### Screening crystals that contain silicon for a given maximum zone-centre phonon frequency without LO shift

Using MACE with MACE-MPA-0, we calculate the maximum zone-centre phonon frequency without LO shift of 11 crystals that contain silicon one at a time, until one reaches 824.6 cm⁻¹ within 20.0 cm⁻¹.

The table below summarizes the volume per atom of each candidate, taken from earlier calculations.

| candidate | volume per atom (Å³) |
|---|---|
| Zn3SiS (P3m1) | 19.75 |
| Ti2NiSi6 (Immm) | 15.32 |
| FeCoSi4 (R-3m) | 13.00 |
| Si3Ge (P-4m2) | 21.07 |
| Cd2MoSiO6 (Fm-3m) | 11.15 |
| TiSiO4 (I4_1md) | 9.31 |
| Nb2Co2SiGe (P-4m2) | 15.51 |
| ZrCoMoSi2 (I-4m2) | 15.24 |
| ZrNbNi4Si4 (Cmmm) | 13.28 |
| Co3WSi3Ge (R3) | 12.21 |
| W5Si7Ge3 (Fmm2) | 14.01 |

For crystals that contain silicon, earlier results suggest a simple trend: the volume per atom and the maximum zone-centre phonon frequency without LO shift tend to move in opposite directions, so a larger volume per atom mostly means a lower maximum zone-centre phonon frequency without LO shift. We let this trend guide the search.

For FeCoSi4, the first crystal we calculate, the maximum zone-centre phonon frequency without LO shift is 315.2 cm⁻¹. Since the value is too low, the next candidate should have a smaller volume per atom. We take TiSiO4, with 9.31 Å³, which gives 859.2 cm⁻¹. That lies above the target, so we look for a larger volume per atom. The choice is Cd2MoSiO6, whose volume per atom is 11.15 Å³, and the result is 827.7 cm⁻¹. Since this falls within the tolerance, this crystal is the answer, found after three runs.